The goal is to find the pressure that brings the effective hole mass of KBr (rock salt) to 1.13 mₑ, with a tolerance of 0.01 mₑ. Each run is a PBE calculation in Elk. The atomic positions and cell shapes were relaxed with r2SCAN first. The settings you can choose from are 0, 1, 2 and 3 GPa, and nothing in between can be run.

The calculation at 1 GPa comes out at 1.26 mₑ.

The result is too high, but a single run cannot tell us which way to move. A second run at 2 GPa gives 1.19 mₑ.

A straight line through the last two runs reaches the target at about 2.9 GPa. The nearest available setting is 3 GPa, which gives 1.13 mₑ.

This lies within the tolerance of the target, so no further runs are needed.